I searched 12 crystals that contain germanium for a mean nearest-neighbour distance of 2.4732 Å, allowing 0.0400 Å. The calculations were made with PET-MAD-S 1.6 in UPET, one candidate after another. The mean atomic mass is already known for every candidate and is listed below:

| candidate | structure | mean atomic mass (u) |
|---|---|---|
| Si2Ge | I4_1/amd | 42.9 |
| GeO2 | P6_222 | 34.9 |
| ScInGeTe4 | I-4m2 | 106.1 |
| GaGeSbS4 | I-4m2 | 56.1 |
| SiGeO4 | P2_1 | 27.5 |
| Ta2SiGe4Pb | P-42m | 111.0 |
| Ge8Sn4Te8Se3S | P3m1 | 97.7 |
| ZrTiSiGe | P2_1/m | 60.0 |
| GeS2 | P3_121 | 45.6 |
| Si4GeSnC2 | Pm | 41.0 |
| Cd2Ge2Sb3P | C2 | 95.8 |
| Li2MoGeSe6 | R-3 | 65.6 |

Among crystals that contain germanium, a higher mean atomic mass has mostly gone together with a larger mean nearest-neighbour distance in earlier results, and this guided the search. The first candidate was GeO2, for which the mean nearest-neighbour distance came out as 1.7289 Å. This value is too low. A higher mean atomic mass was called for, so I chose Cd2Ge2Sb3P, at 95.8 u, which gave 2.5283 Å. To bring the value down, the next crystal needed a lower mean atomic mass. I took Li2MoGeSe6, with 65.6 u, and the result was 2.5272 Å. That is too high, so I took a crystal with a lower mean atomic mass next: ZrTiSiGe, with a mean atomic mass of 60.0 u. It gave 2.5748 Å. With ZrTiSiGe the result moved the wrong way, contrary to expectation from the mean atomic mass. Other factors evidently play a part, and I carried on with the search. To bring the value down, the next crystal needed a lower mean atomic mass. I took GaGeSbS4, with 56.1 u, and the result was 2.4886 Å. That result identifies the crystal I was looking for, and no further candidates were examined.